We sought, among 10 crystals that contain cadmium, one with a formation energy of -1.7658 eV/atom, within 0.0500 eV/atom. The formation energy was calculated for one candidate at a time, using PBEsol+D3 in SIESTA. Values of the mean nearest-neighbour distance from earlier calculations are available for all candidates and are collected in the table below.

```
candidate,structure,mean nearest-neighbour distance (Å)
CdSnO3,R3c,2.0953
ZnCd2Te3,Pm,2.6953
Cd2PCl,P3m1,2.5199
Cd5Te4Se,I-4,2.7051
Cd2PbS3,I-4m2,2.5569
MgCdGe2P4,I-4,2.3831
MgCdSe2,I-42d,2.5786
Li2CdSnS4,I-42m,2.3890
Cd2SeS,P3m1,2.5506
MgZn2CdO4,Ima2,1.9716
```

In earlier results for crystals that contain cadmium, those with a larger mean nearest-neighbour distance were mostly found to have a higher formation energy, and the candidates were selected accordingly. The first candidate, CdSnO3, gives a formation energy of -1.5453 eV/atom. With the value above the target, we turned to MgZn2CdO4, whose mean nearest-neighbour distance is smaller at 1.9716 Å, giving -1.7637 eV/atom. This crystal is therefore the one sought, and the search ended after two runs.